**Finding the biaxial strain in the (110) plane that gives BaCaTi2O6 (Fm-3m) the wanted minimum direct gap**

This search looks for the biaxial strain in the (110) plane at which the minimum direct gap of BaCaTi2O6 (Fm-3m) hits 3.203 eV to within 0.010 eV, using HSEsol as implemented in the unnamed code. The crystal structures were relaxed beforehand with PBEsol, not with the method used for these values. The setup allows runs at 0, +1, +2 and +3 % and at nothing in between.

We start at 0 % and get 3.281 eV. Because the first run already used an extreme setting and its value was too high, the search can only move in one direction. We tried +1 % next, which gives 3.196 eV. This is within the tolerance, and the search is complete after two runs. Interpolation between our runs puts the exact value of 3.203 eV at roughly +0.92 %.